Finding one of the crystals of four elements with the wanted effective hole mass

Which of 9 crystals of four elements has an effective hole mass of 0.17 mₑ, within 0.04 mₑ? To answer this, we calculated the effective hole mass of the candidates one at a time, with PBEsol in SIESTA. Before these calculations, the crystal structures had been relaxed with HSE06. Earlier calculations have already given the minimum direct gap for every candidate, and these values are collected in the following table.

```
candidate          minimum direct gap (eV)
GaInCu2S4 (I-42m)                     0.40
Ba2TaAlO6 (Fm-3m)                     3.56
Al4Sb2AsP (Cm)                        1.01
MgAg2SiTe4 (I-4)                      0.97
Zn4CdSe3S2 (R3m)                      1.31
AlGa2As2P (Imm2)                      1.37
BaSnPbO4 (Cmc2_1)                     2.96
Ba2TaAsO6 (Fm-3m)                     2.29
ZnAg2SiTe4 (I-4)                      0.72
```

The selection was guided by the trend seen earlier for crystals of four elements, in which a larger minimum direct gap mostly comes with a larger effective hole mass. A first calculation, for BaSnPbO4, yielded an effective hole mass of 1.50 mₑ. Since the value lay above the target, the next candidate was ZnAg2SiTe4, which has a smaller minimum direct gap of 0.72 eV, and its calculation returned 0.19 mₑ. The search therefore stopped with this crystal as the one being looked for.